My target is a Fermi velocity of 5.326 ×10⁵ m/s for AgAsSe2 (R-3m), with a tolerance of 0.010 ×10⁵ m/s. I vary the pressure and calculate each setting with PBEsol in VASP. I have set up calculations at 0, 0.5, 1, 1.5 and 2 GPa only. Settings between these values are not possible.

I started at 0.5 GPa, which gives 5.156 ×10⁵ m/s. The value is below the target, and with a single point I cannot tell which way to move. I tried 0 GPa next and got 5.098 ×10⁵ m/s. A straight line through the last two runs reaches the target at about 1.97 GPa. The nearest available setting is 2 GPa, which gives 5.327 ×10⁵ m/s. With that, the target of 5.326 ×10⁵ m/s is met within the tolerance, after three runs in total.